Screening crystals that contain oxygen by effective hole mass

We search 11 crystals that contain oxygen for an effective hole mass of 1.437 mₑ, within 0.050 mₑ. Candidates are calculated one by one with r2SCAN+rVV10 in VASP. Before these calculations, each structure was relaxed with PBEsol.

The table below shows the band gap of each candidate, as found in earlier calculations.

```
candidate              band gap (eV)
ZrSiO4 (P2_12_12)               3.63
Li2La2Ti3O10 (I4/mmm)           2.52
Y2Tl2S3O (Pm)                   1.57
GeSn3O8 (Immm)                  1.69
NbGaO4 (I-4m2)                  2.23
YAsO4 (I4_1/a)                  4.53
Mg2TiGeO6 (R3)                  3.73
SnTeO4 (Cmmm)                   0.78
ZnAlInO4 (R3m)                  2.36
Cs2VAgO4 (Cmc2_1)               3.13
V2CdO6 (C2/m)                   2.44
```

For crystals that contain oxygen, earlier results show that a larger band gap mostly goes with a larger effective hole mass. This guides the choice.

Starting with V2CdO6, we obtain 1.126 mₑ.

This lies below the target. We move to a larger band gap and pick Li2La2Ti3O10 (2.52 eV). It gives 1.435 mₑ.

So this crystal is the one. The search took two runs.